The question was which of 11 crystals that contain barium had a formation energy of -2.078 eV/atom, within 0.100 eV/atom. It was answered by WC calculations in SIESTA 5.4.2, one candidate after another.

Values of the volume per atom were available from earlier calculations for all candidates. They are collected in the table below.

```
candidate	structure	volume per atom (Å³)
BaLaSi4	P2/m	22.9
Ba2HfTiO6	Amm2	13.7
Ba2ZrHfO6	P4/mmm	14.6
BaZr2SnO6	Pmm2	14.6
BaAgAs	P6_3/mmc	27.0
Ba2ZrS4	I4/mmm	27.2
BaAgBi	P6_3/mmc	32.1
Ba2CaB2O6	R-3m	13.5
BaMoO4	I4_1/a	16.3
BaPbF6	R-3m	15.8
BaBiClO2	Cmcm	21.6
```

Earlier results for crystals that contain barium showed that those with a larger volume per atom mostly had a higher formation energy. This guided the choice of candidates. The first calculation, for Ba2HfTiO6, gave a formation energy of -3.497 eV/atom. Since the value was too low, BaBiClO2 was calculated next, as its volume per atom of 21.6 Å³ was larger. The result was -2.137 eV/atom. This was the crystal that had been looked for, and the search ended after two runs.